For MgZn2Cd3Te6 (P3m1), the biaxial strain in the (0001) plane giving a volume per atom of 32.20 Å³, to within 0.09 Å³, was sought through a series of calculations with PBEsol in VASP. Calculations could be carried out only at -2, -1, 0, +1 and +2 %.

A first calculation at 0 % yielded 31.98 Å³.

It was known that stretching a crystal usually gives it more volume. As the value was too low, +1 % was chosen next, and it gave 32.41 Å³. The results for the neighbouring settings 0 % and +1 % lay on either side of 32.20 Å³, and both were outside the tolerance. The closest was 32.41 Å³, obtained with +1 %. Interpolating linearly between the two results gave about +0.5 % for the target.